This section finds the pressure giving KH (rock salt) a Debye temperature of 318.22 K, within 2.00 K, using PBEsol calculations in VASP. The permitted settings are 0, 1.5, 3 and 6 GPa. No other values can be requested.

A first calculation at 3 GPa gives 347.12 K.
The value is above the target, and the direction of change is not yet known. A second run at 6 GPa gives 355.90 K.
Since the last step went the wrong way, 1.5 GPa is tried on the other side. Result: 336.23 K.
The value moved toward the target but did not reach it, so 0 GPa is tried next. It gives 318.53 K.
With 318.53 K at 0 GPa, the target of 318.22 K is met after four runs.

The runs described above are listed below in the order in which they were made.

<table>
<tr><th>pressure (GPa)</th><th>elastic Debye temperature (K)</th></tr>
<tr><td>3</td><td>347.12</td></tr>
<tr><td>6</td><td>355.90</td></tr>
<tr><td>1.5</td><td>336.23</td></tr>
<tr><td>0</td><td>318.53</td></tr>
</table>